Among 11 crystals that contain sulfur, a crystal with an effective electron mass of 0.12 mₑ, within 0.01 mₑ, was sought by calculating the effective electron mass of one candidate after another with r2SCAN+D3(BJ) in GPAW. The atomic positions and cell shapes had been optimized beforehand with PBEsol.

The table below lists the candidates together with their minimum direct gap, taken from earlier calculations.

| candidate | minimum direct gap (eV) |
|---|---|
| Cd3HgS4 (P-4m2) | 1.08 |
| CdHgSeS (P3m1) | 0.32 |
| ZnHgS2 (P3m1) | 0.93 |
| MgCd3S4 (P-4m2) | 2.03 |
| ZnCdSeS (P3m1) | 1.16 |
| ZnCd3S4 (P-4m2) | 1.73 |
| BaS2 (I4/mmm) | 1.56 |
| Li2ZnSnS4 (I-42m) | 2.29 |
| CdPbSeS (R3m) | 1.28 |
| CdS (wurtzite) | 1.65 |
| KAg2PS4 (I-42m) | 1.99 |

In earlier results for crystals that contain sulfur, the minimum direct gap and the effective electron mass mostly rise together, and this relation guided which candidate came next.

1. The initial candidate, Li2ZnSnS4, has a calculated effective electron mass of 0.29 mₑ.
2. Since the value exceeds the target, the next candidate is BaS2, whose minimum direct gap is smaller at 1.56 eV. Its result is 0.48 mₑ.
3. With BaS2, the result moved away from the target despite the rule of thumb, a sign that the minimum direct gap does not account for everything. As the value is above the target, CdHgSeS is chosen next for its smaller minimum direct gap of 0.32 eV, and it gives 0.05 mₑ.
4. This is too low, so a crystal with a larger minimum direct gap is taken next: ZnHgS2, with a minimum direct gap of 0.93 eV. It gives 0.12 mₑ.

Its result meets the target of 0.12 mₑ within the tolerance, which identifies it as the crystal sought.